We look for the biaxial strain in the (0001) plane that brings the density of NaCNO (R3m) to 1.949 g/cm³, within 0.004 g/cm³, calculating each setting with PBEsol in VASP. The settings available for the runs are -1.5, -0.75, 0, +0.75 and +1.5 %, and no others.

The search opens with a run at 0 %, which gives 1.902 g/cm³.

The value so far is too low. Since stretching a crystal usually lowers its density, we move to -1.5 %, which gives 1.948 g/cm³. The value lies within the tolerance of the target, so no further runs are needed.